Candidates among crystals of the CsCl type for a required lattice parameter a

A lattice parameter a of 3.024 Å, within 0.020 Å, was sought among 12 crystals of the CsCl type by calculating one candidate at a time with RPBE in the unnamed plane-wave code.

Known values of mean atomic mass for the candidates are given in the table.

\begin{tabular}{lr}
\hline
candidate & mean atomic mass (u) \\
\hline
TlI & 165.6 \\
CuZn & 64.5 \\
LiAg & 57.4 \\
OsSi & 109.2 \\
HfCo & 118.7 \\
TiNi & 53.3 \\
TiCo & 53.4 \\
CoAl & 43.0 \\
YRh & 95.9 \\
HfPd & 142.5 \\
BeNi & 33.9 \\
AlNi & 42.8 \\
\hline
\end{tabular}

In the search, use was made of the tendency, seen in earlier results for crystals of the CsCl type, of a higher mean atomic mass to go mostly with a larger lattice parameter a.

The search was begun with LiAg, for which 3.237 Å was obtained.

As the value exceeded the target, BeNi, whose mean atomic mass is lower at 33.9 u, was calculated next and gave 2.634 Å.

According to a linear estimate, a mean atomic mass of about 49.1 u is required. The nearest candidate left is TiNi, at 53.3 u, which gave 3.036 Å.

Since the result corresponds to the target of 3.024 Å, this crystal was taken as the one sought.